The task is to find the shear strain between [110] and [001] that brings the minimum direct gap of PtSnS (P2_13) to 0.905 eV, within 0.005 eV. Each run is a calculation with PBEsol in GPAW. The calculations are limited to the settings 0, +1.12, +2.25 and +3.38 %.

A first calculation at 0 % yields 0.954 eV.

The first setting lies at the end of the range. Its value is too high. So the search continues on the one side that is left, with +1.12 %. This gives 0.925 eV.

We draw a straight line through the last two results. It meets the target near +1.9 %. We run at +2.25 %, the closest setting, and get 0.903 eV.

This is within the tolerance. The search ends here.

All runs from this exercise are collected in the following table. The order is the order of calculation.

```
strain (%)  minimum direct gap (eV)
0                             0.954
1.12                          0.925
2.25                          0.903
```